Finding the share of Nb replaced by W at which NbO (Pm-3m) reaches a chosen lattice parameter a

The aim here is to find the share of Nb replaced by W at which the lattice parameter a of NbO (Pm-3m) reaches 4.223 Å, within 0.001 Å. This is done with calculations using PET-MAD-S 1.6 in UPET. No settings other than 0, 4.17, 8.33 and 16.67 % can be used in the calculations.

A first run is made at 8.33 %, and it gives 4.218 Å. The value is below the target. Since a single run does not show the direction, a second run at 16.67 % is needed, and it gives 4.208 Å. A linear estimate from the last two runs gives about 4.2 %. The next run is therefore made at 4.17 %, the nearest available setting, and gives 4.223 Å. Since this lies within the tolerance, no further runs are needed.

For reference, the runs described so far are summarised below in the order in which they were done.

| share replaced (%) | a (Å) |
|---|---|
| 8.33 | 4.218 |
| 16.67 | 4.208 |
| 4.17 | 4.223 |